This section asks which pressure gives SnSiO4 (R-3m) a lattice parameter a of 5.76 Å, within 0.01 Å. Each run is a rigid-ion Morse calculation in LAMMPS 22 Jul 2025. We can run calculations at 0, 2, 4 and 8 GPa, and at no other settings.

The first run, at 2 GPa, gives 5.73 Å. It is well established that pressure usually shortens the lattice parameters. With the current value too low, the sensible next choice is 0 GPa, and it yields 5.76 Å. This meets the tolerance, and the search ends here, having taken two runs in total.